Among 9 crystals that contain antimony, which one has a minimum direct gap of 1.060 eV, to within 0.060 eV? Candidates are calculated one after the other with PBE in CP2K 2026.2. The following table gives the formation energy of each candidate, taken from previous calculations.

```
candidate           formation energy (eV/atom)
BaSb2O6 (P-31m)                          -1.64
LiZr2SbO6 (P4/mmm)                       -2.32
CdSb2 (Pna2_1)                           -0.02
B3Sb2P (I-4m2)                            0.26
GaB2Sb2As (Imm2)                          0.19
SrLiSbS3 (P2_1/c)                        -1.18
Al4SbAsP2 (Pmm2)                         -0.46
ScAlSb2 (R3m)                            -0.27
Al2InSbP2 (I-4m2)                        -0.32
```

In earlier results for crystals that contain antimony, those with a higher formation energy have mostly shown a smaller minimum direct gap. The search makes use of this relation when selecting candidates.

1. The search begins with B3Sb2P. Its minimum direct gap is calculated to be 0.403 eV.
2. Since the result falls short of the target, the next candidate should have a lower formation energy. Al4SbAsP2, at -0.46 eV/atom, is selected and yields 0.770 eV.
3. The straight line through the two latest results reaches the target at a formation energy near -1.03 eV/atom. SrLiSbS3, whose formation energy of -1.18 eV/atom is the closest among those left, gives 1.607 eV.

No candidate remains to be evaluated within the expected interval. The results obtained and the selection rule place the formation energy of the wanted crystal between -1.18 eV/atom and -0.46 eV/atom, and no untried candidate lies there. The nearest value found was 0.770 eV, for Al4SbAsP2.